**Searching crystals that contain sulfur for a chosen minimum direct gap**

The aim was to find, among 14 crystals that contain sulfur, one whose minimum direct gap is 1.5 eV to within 0.1 eV, calculating candidates one after another with rev-vdW-DF2 in Quantum ESPRESSO. From earlier calculations, the candidates have the following values of mean nearest-neighbour distance.

| candidate | structure | mean nearest-neighbour distance (Å) |
|---|---|---|
| WMo3S8 | Imm2 | 2.41 |
| Mo2TeS3 | P3m1 | 2.47 |
| BPS4 | I222 | 1.97 |
| PtSnSe3S | C2/m | 2.52 |
| WMoS4 | P-3m1 | 2.41 |
| ZnGeSeS | P-6m2 | 2.43 |
| CdS | NiAs type | 2.74 |
| Ga3In5S8 | P3m1 | 2.48 |
| Mg2Al2Te2S3 | P-3m1 | 2.44 |
| GeSnS2 | P4/nmm | 2.66 |
| TiSn2Se3S3 | P3m1 | 2.60 |
| PtSnS4 | P-3m1 | 2.50 |
| GeSnPb2S4 | Pm | 2.59 |
| PtS2 | P6_3mc | 2.40 |

Since crystals that contain sulfur with a larger mean nearest-neighbour distance have mostly shown a smaller minimum direct gap in earlier results, the candidates are chosen with this in mind. Starting with CdS, we obtain 0.5 eV. This is too low, so we turned to a crystal with a smaller mean nearest-neighbour distance: Mo2TeS3, whose mean nearest-neighbour distance is 2.47 Å, gives 0.9 eV. The value is below the target, and the next candidate therefore has a smaller mean nearest-neighbour distance. For WMo3S8, with 2.41 Å, the result is 1.5 eV. With this the target of 1.5 eV is met within the tolerance, and this crystal is the answer.